This report tracks a search for the biaxial strain in the (100) plane that brings the Fermi velocity of Nb2CN (Pmm2) to 3.955 ×10⁵ m/s within 0.020 ×10⁵ m/s, using r2SCAN in the unnamed code. The available settings are limited to -2, -1, 0, +1 and +2 %.

Run 1 at 0 % gives 3.783 ×10⁵ m/s. The value is too low, but a single run cannot tell which way to move. At +2 % we get 3.620 ×10⁵ m/s. The last two runs, joined by a straight line, point to about -2.1 %. The nearest setting available is -2 %, which gives 3.955 ×10⁵ m/s. The result meets the target of 3.955 ×10⁵ m/s within tolerance, and the search is complete.

Summary of all runs so far, in the order they were made:

| strain (%) | mean Fermi velocity (×10⁵ m/s) |
|---|---|
| 0 | 3.783 |
| 2 | 3.620 |
| -2 | 3.955 |